The question is which of 14 crystals that contain sulfur has a minimum direct gap of 1.437 eV within 0.070 eV. To answer it, we calculate the minimum direct gap with PBE in GPAW, taking the candidates one by one. Earlier calculations provide the formation energy for each of the candidates, and we collect these values in the table that follows.

| candidate | structure | formation energy (eV/atom) |
|---|---|---|
| GeAs2S4 | Pnma | −0.156 |
| InAgS2 | I-42d | −0.448 |
| SnPb2S3 | P2_1/m | −0.500 |
| HgPbTeS | P3m1 | −0.179 |
| Mg3CdS4 | Pm-3m | −1.195 |
| K2SnAs2S6 | P-3 | −0.618 |
| AlInS3 | R-3 | −0.783 |
| Mg4TeSeS2 | P3m1 | −1.210 |
| ZnPb2S3 | I4/mmm | −0.482 |
| Na3Bi2PS6 | P-3m1 | −0.601 |
| BaLi2S2 | P-3m1 | −1.608 |
| Ge3TeS2 | P-3m1 | −0.148 |
| NaYSO | Pmm2 | −2.088 |
| Zn5CdSe2S4 | P3m1 | −0.743 |

Since earlier results for crystals that contain sulfur mostly pair a higher formation energy with a smaller minimum direct gap, we can use the formation energy to steer the search among these candidates.

1. We start with ZnPb2S3, whose minimum direct gap comes out as 1.026 eV.
2. Since the value is too low, the search turns to a lower formation energy, choosing AlInS3 (−0.783 eV/atom). It gives 1.454 eV.

With this result inside the tolerance, we have found the crystal we were looking for.